The task is to find, among 11 crystals of four elements, one whose minimum direct gap is 0.339 eV to within 0.020 eV. Each candidate is calculated separately with rVV10 in Quantum ESPRESSO 7.5. The geometry of each crystal was taken from a previous relaxation with rev-vdW-DF2. The mean atomic mass of every candidate is already known and is listed below.

| candidate | structure | mean atomic mass (u) |
|---|---|---|
| SnPb4TeSe4 | R3m | 139 |
| GeBi2Sb2Te7 | P3m1 | 136 |
| Ge8Te3Se4S | Pm | 82 |
| ScGe2SbTe5 | P3m1 | 106 |
| GeSnTeSe | Pmc2_1 | 99 |
| ZnSnSeS | R3m | 74 |
| SnBiSbTe4 | R3m | 137 |
| Ge2BiSbTe5 | P3m1 | 124 |
| WMoTe2Se2 | P-6m2 | 115 |
| GeBiSbTe4 | R3m | 131 |
| Ge2BiSbS5 | P3m1 | 71 |

For crystals of four elements, earlier results show that mean atomic mass and minimum direct gap mostly move in opposite directions: a higher mean atomic mass usually means a smaller minimum direct gap. The choice follows from this. We begin with ZnSnSeS. Its minimum direct gap comes out as 0.866 eV. Since the value is too high, we choose GeBi2Sb2Te7, whose mean atomic mass is higher, at 136 u. Its result is 0.218 eV. A straight line through the last two results puts the target at a mean atomic mass of about 124 u. Among the remaining candidates, Ge2BiSbTe5 comes nearest, with 124 u, and gives 0.387 eV. From a straight line through the two latest results, we expect the target near a mean atomic mass of 127 u. The nearest remaining candidate is GeBiSbTe4, with 131 u, which gives 0.333 eV. No further crystals need to be checked, since this one is within the tolerance of the target.